### A search over the biaxial strain in the (001) plane for a wanted minimum direct gap of NaLiCu2Se2 (Immm)

Target: a minimum direct gap of 1.120 eV for NaLiCu2Se2 (Immm), within 0.007 eV, reached by adjusting the biaxial strain in the (001) plane. Method: r2SCAN, in the unnamed plane-wave code. The structures used here had been relaxed beforehand with a different method, PBEsol. We can perform runs at -2, -1, 0, +1 and +2 %, but at no other settings.

Starting at 0 %, the result is 1.082 eV. The value lies below the target, and a single point does not tell the direction, so we try -2 % next and obtain 1.023 eV. A straight line through the last two runs reaches the target at about +1.3 %. The nearest available setting is +1 %, which gives 1.117 eV. The deviation from the target is now within the tolerance. The search therefore ends after three runs.